Which of 11 crystals of three elements has a mean nearest-neighbour distance of 2.52 Å, within 0.03 Å? The mean nearest-neighbour distance is calculated for one candidate at a time, with PET-OMat-S in UPET 0.3.1.

The mean atomic mass is known for all candidates. It is listed below.

| candidate | structure | mean atomic mass (u) |
|---|---|---|
| B4AsP3 | I-42m | 26.4 |
| LiAgPd2 | Heusler | 81.9 |
| VGaC2 | P6_3mc | 36.2 |
| SnSiO4 | Pmmm | 35.1 |
| Al5Ni2Ru3 | P2/m | 55.6 |
| CrPdO2 | R-3m | 47.6 |
| MnCdTe2 | Pmn2_1 | 105.6 |
| Mn6Ni5Pt | P2/m | 68.2 |
| Ag4TeSe5 | I4/m | 95.4 |
| Al10CoMo | R-3 | 35.4 |
| In3B5N8 | C2 | 31.9 |

We choose candidates using a trend in earlier results for crystals of three elements. In these, the mean nearest-neighbour distance is mostly larger when the mean atomic mass is higher.

The search begins with SnSiO4. Its mean nearest-neighbour distance is 1.89 Å.

The value falls short of the target. LiAgPd2, whose mean atomic mass is higher at 81.9 u, is calculated next. It gives 2.72 Å.

By a linear estimate, the target needs a mean atomic mass of about 70.6 u. Among the remaining crystals, Mn6Ni5Pt is closest at 68.2 u. Its result is 2.52 Å.

This matches the target of 2.52 Å. The search stops with this crystal.